Screening crystals of space group I4/mmm for a chosen Young's modulus

Our goal is to find, among 12 crystals of space group I4/mmm, a crystal with a Young's modulus of 102.62 GPa, to within 10.00 GPa. The Young's modulus is calculated with PBEsol in VASP 6.6.1, one candidate at a time. Here is the volume per atom for each candidate, known from earlier calculations:

```
candidate  volume per atom (Å³)
Nb2W3                     16.31
Hf2N2O                    17.01
Lu2InN3                   12.86
Sr2Hg                     37.00
TaNi2                     12.77
LaNi2B2C                  11.38
Hf2Cu                     18.01
SrPd2As2                  19.44
Nb2Mo3                    16.10
NbW4                      16.03
TlNi2S2                   17.33
Sc2Al5Rh                  16.30
```

To choose the next candidate, we lean on earlier results for crystals of space group I4/mmm, which show that those with a larger volume per atom mostly have a lower Young's modulus. Our first choice is Sr2Hg, and we get 35.32 GPa. With the value below the target, SrPd2As2 is tried next for its smaller volume per atom of 19.44 Å³. The result is 99.13 GPa. So this crystal is the one we wanted, and we are done.